The biaxial strain in the (100) plane that brings the density of LuYO3 (Pnma) to 7.64 g/cm³ ± 0.02 g/cm³ is sought, using PBEsol in GPAW 26.7.0. The available settings are limited to -1.5, 0, +1.5 and +3 %. No other values can be run.

The search begins at 0 %, with a result of 7.80 g/cm³. The current value is too high, and stretching a crystal usually lowers its density. The search therefore moves to +3 %. The result there is 7.51 g/cm³. From a straight line through the last two points, the target lies near +1.7 %. At +1.5 %, the nearest setting, the result is 7.65 g/cm³. At +1.5 %, with 7.65 g/cm³, the target of 7.64 g/cm³ is met. The search took three runs.